## Dependence of the band gap of LaAgTeS (P2_1/c) on biaxial strain in the (010) plane

The aim is to find the biaxial strain in the (010) plane at which the band gap of LaAgTeS (P2_1/c) reaches 2.16 eV, within 0.01 eV. Calculations with PBE0@PBE in GPAW are used to answer this. The crystal structures were relaxed beforehand with PBE. Runs can be carried out at -1.6, -0.8, 0, +0.8 and +1.6 %, and at no other settings.

The search begins at 0 %, where the result is 2.13 eV. Too low a value after one run leaves the direction open, so -1.6 % is tried next and gives 2.07 eV. The last two runs, joined by a straight line, point to roughly +0.80 %. Since +0.8 % is the nearest setting available, it is calculated next and gives 2.16 eV. That value is acceptable, and the search is complete.